# Ionisation energy of GeO2 (rutile) as a function of thickness of a film with (100) faces

Task: find the thickness of a film with (100) faces at which GeO2 (rutile) has an ionisation energy of 8.84 eV, give or take 0.01 eV. Each run uses r2SCAN in GPAW. Only a fixed set of settings is allowed: 4.4, 6.6, 8.9 and 11.1 Å.

The first run is at 4.4 Å. It gives 9.01 eV. The first setting was the outermost one available. Its value was too high. So the remaining choices all lie on one side. We try 6.6 Å next and obtain 8.88 eV. Closer, but not there yet. Going further, to 11.1 Å, gives 8.78 eV. The target lies between the results at 6.6 Å and 11.1 Å. So the next run is at 8.9 Å, between the two. It gives 8.84 eV. The result falls within the tolerance. No further runs are needed.